The question for Cs2Pb2Br3Cl3 (P-4m2) is at which pressure its mean nearest-neighbour distance reaches 3.006 Å, within 0.008 Å. I am answering it with PBEsol calculations in VASP. My runs are restricted to 0, 1, 2 and 4 GPa.

At 4 GPa I get 2.932 Å. The value so far was too low. Since pressure usually brings the atoms closer together, I moved to 1 GPa, on the side this points to, and obtained 3.046 Å.

On a linear estimate through the last two runs, the target lies at about 2.1 GPa. I used 2 GPa, the nearest available, and obtained 3.011 Å. This is within the tolerance, so I stopped the search after three runs.